To determine the biaxial strain in the (100) plane that gives HfTiPb2O6 (I4mm) an in-plane stress of -2.719 GPa (within 0.500 GPa), I performed calculations with PBEsol in VASP. The available data are limited to the settings -2, -1, +1 and +2 %.

A first calculation at -2 % yields -5.451 GPa. The search has so far produced a value that is too low. As more stretching needs more tensile stress, the setting to try next is +1 %. Its result is 2.295 GPa. From the last two runs, a linear estimate puts the target at roughly -0.9 %. At -1 %, the nearest available setting, the result is -2.575 GPa. The result falls within the tolerance, and three runs were enough to reach it.